**Screening of crystals of space group I4/mmm for a target band gap**

Target: a band gap of 2.73 eV within 0.10 eV, among 9 crystals of space group I4/mmm. Each candidate was calculated individually with r2SCAN+D3(BJ)-ATM using the unnamed plane-wave code.

The table below lists the mean nearest-neighbour distance of each candidate as known from earlier calculations.

```
candidate  mean nearest-neighbour distance (Å)
SrCu2S2                                  2.529
Sr2TiO4                                  2.103
La3Te2S                                  2.988
Pt2Si                                    2.466
VAl3                                     2.638
KLaZrSnO6                                2.192
BaO2                                     1.880
Zr2N2O                                   2.039
Ti2N2O                                   1.881
```

Among crystals of space group I4/mmm, a larger mean nearest-neighbour distance has mostly gone with a smaller band gap in earlier results, and the selection was made accordingly.

For Ti2N2O, the first candidate, the calculated band gap is 0.99 eV. Since the value falls short of the target, BaO2 was taken next because of its smaller mean nearest-neighbour distance of 1.880 Å. The result is 2.70 eV. This crystal is the one sought, and the search ends after two runs.